Target lattice parameter a of ZrSnPb2O6 (R3m) and the corresponding pressure

The aim is to establish, by LDA calculations in VASP 6.6.1, the pressure at which the lattice parameter a of ZrSnPb2O6 (R3m) equals 5.721 Å to within 0.004 Å. Runs are limited to 0, 2.5, 5 and 7.5 GPa, and no intermediate settings are available.

A first calculation at 0 GPa yields 5.775 Å. The value so far is too high. Since pressure usually shortens the lattice parameters, the next setting is 2.5 GPa, on the side this indicates. It gives 5.748 Å. On a linear estimate the target lies at roughly 5.0 GPa, so the next run was at 5 GPa. It gives 5.723 Å. That is close enough to the target, and the search stops at this point.